# Looking through crystals of four elements for the right transverse speed of sound

Among 12 crystals of four elements, I looked for one with a transverse speed of sound of 2.26 km/s, within 0.09 km/s, calculating one at a time with r2SCAN in the unnamed code.

Here is the mean nearest-neighbour distance for each candidate, taken from earlier calculations:

<table>
<tr><th>candidate</th><th>structure</th><th>mean nearest-neighbour distance (Å)</th></tr>
<tr><td>Zr2HfTiN4</td><td>P4/mmm</td><td>2.25</td></tr>
<tr><td>AlIn2AsP2</td><td>P3m1</td><td>2.48</td></tr>
<tr><td>CaMgHf2P4</td><td>P4/mmm</td><td>2.67</td></tr>
<tr><td>Ta2VMoC2</td><td>P3m1</td><td>2.12</td></tr>
<tr><td>SiGeN2O</td><td>P2_1</td><td>1.69</td></tr>
<tr><td>Sn3PbSe3S</td><td>P4/mmm</td><td>3.00</td></tr>
<tr><td>Al3Ga3SbAs5</td><td>P3m1</td><td>2.47</td></tr>
<tr><td>SiGeSnO6</td><td>P1</td><td>1.70</td></tr>
<tr><td>Ga6Sb3AsP2</td><td>Pmm2</td><td>2.50</td></tr>
<tr><td>CdHg3SeS3</td><td>Amm2</td><td>2.57</td></tr>
<tr><td>ZnBeTeSe</td><td>P3m1</td><td>2.35</td></tr>
<tr><td>TiNbMoC2</td><td>R3m</td><td>2.13</td></tr>
</table>

To choose, I relied on what earlier results show for crystals of four elements: where the mean nearest-neighbour distance is larger, the transverse speed of sound is mostly lower. First up was TiNbMoC2, with a result of 4.43 km/s. That is too high, so the next candidate needed a larger mean nearest-neighbour distance: Sn3PbSe3S, with 3.00 Å. It gave 2.19 km/s. That matches the target of 2.26 km/s, so the search among the crystals ended here after two runs.